For La2O3 (P-3m1), the strain along [0001] under uniaxial stress that gives a density of 6.46 g/cm³, within 0.01 g/cm³, is sought with LAK calculations in VASP. Runs can be made at -3.6, -2.4, -1.2 and 0 % and at no other settings.

The first run, at 0 %, gives 6.38 g/cm³. Because stretching a crystal usually lowers its density, a value that is too low points to -1.2 %. That setting gives 6.42 g/cm³. On a straight line through the last two points, the target lies at about -2.4 %. A run at the nearest setting, -2.4 %, gives 6.46 g/cm³. That is close enough to 6.46 g/cm³, within tolerance, so no further run is made.